We seek the pressure at which ZrC (rock salt) has an entropy at 298 K of 16.45 J/(K·mol of atoms), to within 0.09 J/(K·mol of atoms), and determine it with PET-OMAD-S calculations in UPET. For this question the available settings are 0, 4, 8, 12 and 16 GPa, and the answer must be drawn from among them.

The first run, at 0 GPa, gives 17.40 J/(K·mol of atoms). A value that is too high at the very edge of the range leaves only one side to search. Of the settings on that side, 8 GPa comes next. It gives 16.40 J/(K·mol of atoms). This is close enough to the target, and no further run is needed. An interpolation between the runs places the exact value of 16.45 J/(K·mol of atoms) at about 7.60 GPa.